At which biaxial strain in the (010) plane does the band gap of SnS (Cmcm) reach 1.193 eV, within 0.040 eV? Calculations with HSE06 in VASP answer this. We take the structures as relaxed with r2SCAN and do not relax them again. Each candidate setting must come from this list: -2, -1, 0, +1 and +2 %.

The search opens at +1 % with a result of 0.938 eV. Too low. To find the direction, we add a run at 0 % and obtain 0.707 eV. A straight line through the last two runs reaches the target at about +2.1 %. The nearest available setting is +2 %, and it gives 1.171 eV. This one is within the tolerance, and the search finishes.